**Screening crystals that contain zirconium for a chosen refractive index**

Goal: among 9 crystals that contain zirconium, find one whose refractive index is 2.366 within 0.070. Calculations use PBE+D3(BJ) in the unnamed code, one crystal at a time.

The table lists the band gap of each candidate from earlier calculations.

```
candidate	structure	band gap (eV)
ZrCl4	C2/c	3.5
ZrPI	P3m1	1.4
ZrHf3P4I4	P3m1	1.5
Zr2TiSnN4Cl4	Fmm2	1.3
ZrHfP2I2	Pm	1.4
ZrHf2S6	P-3m1	0.7
ZrHfI8	P2	1.8
ZrHfF8	C222	5.8
Zr3HfP4I4	P3m1	1.4
```

Among crystals that contain zirconium, band gap and refractive index mostly move in opposite directions: a larger band gap tends to mean a lower refractive index. This guides our choice.

1. We calculate ZrHfP2I2 first and get 3.451.
2. Too high. Next is ZrCl4, whose band gap is larger, at 3.5 eV. The result is 1.838.
3. Since the result is too low, the next candidate has a smaller band gap: ZrHfI8, at 1.8 eV, giving 2.345.

This crystal is the one we were looking for.